At which share of Si replaced by Ge does the mean nearest-neighbour distance of SnSiO4 (P2) come to 1.757 Å, within 0.005 Å? I settle this with r2SCAN calculations in VASP. The set of settings I can compute is fixed to 0, 33.3, 66.7 and 100 %, and no other setting can be checked.

My first calculation is at 0 %, with a result of 1.704 Å. The first run, at the extreme end of the available settings, gave a result that was too low, so only the settings on one side of it remain. I continue with 66.7 %, which gives 1.760 Å. This is within the tolerance, so I stop here. Interpolating between the runs, I would expect exactly 1.757 Å at about 63.1 %.